### Finding a crystal with a target formation energy among crystals of space group P3m1

The aim is to find, among 14 crystals of space group P3m1, a crystal whose formation energy is −1.74 eV/atom to within 0.06 eV/atom. The formation energy was computed with MS-B86bl in VASP 6.6.1, one candidate at a time.

Below, the candidates are listed together with their mean nearest-neighbour distance from earlier calculations.

```
candidate   mean nearest-neighbour distance (Å)
SiC                                      1.8936
MgHg2O3                                  2.1021
AlIn3As3N                                2.4210
MgCd2O3                                  2.1042
AlIn3P3N                                 2.3614
CdHgSeS                                  2.6035
MgZn2O3                                  1.9923
AlIn3Sb3N                                2.5498
Al6SbP5                                  2.4090
Ga3In4BSb8                               2.6040
In6SbP5                                  2.5958
SiGe                                     2.4043
ZnHgSeS                                  2.4402
SiSn                                     2.6143
```

The choice is guided by earlier results for crystals of space group P3m1: those with a larger mean nearest-neighbour distance mostly also have a higher formation energy.

The first candidate is SiGe, whose formation energy comes out as 0.03 eV/atom. Since the result is too high, we moved to a smaller mean nearest-neighbour distance and calculated MgZn2O3 (1.9923 Å), obtaining −1.70 eV/atom. With this result, the crystal is identified after two runs.